## Pressure needed for a chosen lattice parameter a in Si3Ge4Sn2C (R3m)

We look for the pressure at which Si3Ge4Sn2C (R3m) has a lattice parameter a of 3.81 Å, within 0.01 Å. The runs use PET-OMAD-S in UPET. The search is limited to 0, 2, 4 and 6 GPa. Runs at other settings are not possible.

A first calculation at 0 GPa returns 3.89 Å. The current value is too high, and pressure usually shortens the lattice parameters. We therefore try 2 GPa and get 3.85 Å.

A linear estimate from the last two runs points to about 4.0 GPa. We run the nearest setting, 4 GPa, and get 3.81 Å. The result meets the tolerance. We stop here.